Matching of a target ionisation energy within a set of sheets that contain hafnium

Which of 12 sheets that contain hafnium has an ionisation energy of 6.80 eV, to within 0.04 eV, is determined by calculating one candidate after another with PBE0@PBE in GPAW. Prior to these calculations, all structures had been relaxed with PBE+D3(BJ).

For each candidate, the band gap has been obtained in earlier calculations. These values are collected in the table below.

| candidate | form | band gap (eV) |
|---|---|---|
| ZrHf2S6 | 2 layers | 2.634 |
| Hf2SnSe3S3 | 2 layers | 1.813 |
| ZrHf3Se4S4 | single layer | 2.211 |
| ZrHfS4 | 2 layers | 2.647 |
| HfSn2Se6 | 2 layers | 1.571 |
| ZrHf2Se4S2 | single layer | 2.037 |
| ZrHf2Se6 | 2 layers | 1.814 |
| Hf3Se2S4 | 2 layers | 2.174 |
| HfSeS | turned 180°, S over S | 2.132 |
| ZrHfSe4 | single layer | 1.832 |
| Zr2HfSe6 | single layer | 1.906 |
| Zr3HfSe8 | 3 layers | 1.739 |

Among sheets that contain hafnium, earlier results indicate that the ionisation energy is mostly higher where the band gap is larger. This trend was used in selecting candidates.

Starting with ZrHf2Se6, a value of 6.21 eV is obtained. As the value falls short of the target, a candidate with a larger band gap is chosen, namely ZrHf3Se4S4 (2.211 eV), which yields 6.55 eV. A crystal with a larger band gap is required because the result lies below the target. ZrHf2S6, with a band gap of 2.634 eV, is calculated next and gives 7.20 eV. The search for a crystal with 6.80 eV was ended after three runs. The results indicate that such a crystal should have a band gap between 2.211 eV and 2.634 eV, yet the untried candidates all lie outside this range. The closest result is that of ZrHf3Se4S4, 6.55 eV.